For KBr (rock salt), the pressure is sought at which a bulk modulus of 36 GPa is obtained, with a tolerance of 3 GPa. All runs were carried out with PET-OMAD-S in UPET. Only the settings 0, 1.5, 3 and 6 GPa could be sampled in the runs.

Starting at 6 GPa, the calculation yields 43 GPa.

Since the value at the extreme setting used first was too high, the search was continued on the only remaining side, with 3 GPa. A value of 30 GPa was obtained. Between the neighbouring settings 3 GPa and 6 GPa, the calculated values enclose the target of 36 GPa, yet neither is close enough to it. Of the two, 3 GPa is closer, giving 30 GPa. The target is estimated by linear interpolation to be reached near 4.4 GPa.